**Tuning the lattice parameter c of WMo (R-3m) by pressure**

WMo (R-3m): which pressure gives a lattice parameter c of 12.49 Å, to within 0.01 Å? Calculations with PBEsol in the unnamed plane-wave code should answer this. The available settings are 0, 3, 6 and 9 GPa. No runs are possible between or beyond them.

Starting at 3 GPa gives 12.46 Å. The result is too low, and pressure usually shortens the lattice parameters. Moved to 0 GPa accordingly, which gives 12.49 Å. That meets the target of 12.49 Å within tolerance. No further runs needed.